The task: find the pressure at which ScTa2AlO8 (P2) has a lattice parameter a of 4.623 Å, to within 0.004 Å. We compute with PBEsol in VASP. The set of possible settings consists of 0, 4, 8 and 12 GPa and nothing in between.

A first run at 8 GPa returns 4.612 Å.
We know that pressure usually shortens the lattice parameters. With the current value too low, this points to 4 GPa, which yields 4.631 Å.
Neither 4 GPa nor 8 GPa gives a result within the tolerance, although the target 4.623 Å lies between them and no setting exists in between. The best available choice is 4 GPa, with 4.631 Å. A linear estimate puts the target near 5.7 GPa.